### Adjusting pressure to reach a specified density in HgH4C3I2N (P-1)

At which pressure does the density of HgH4C3I2N (P-1) reach 4.52 g/cm³, within 0.10 g/cm³? Calculations with r2SCAN+D4 in the unnamed code are used to find it. Runs are possible at 0, 2, 4 and 8 GPa only.

The first run, at 0 GPa, gives 4.27 g/cm³. Pressure raises the density. With the value too low, 4 GPa is the next setting, and it yields 5.26 g/cm³. The results at 0 GPa and 4 GPa lie on either side of the target. A run at 2 GPa gives 4.90 g/cm³. The search ends without a match. Interpolating linearly between 0 GPa and 2 GPa puts 4.52 g/cm³ near 0.8 GPa, but no available setting lies there. 0 GPa comes closest, at 4.27 g/cm³.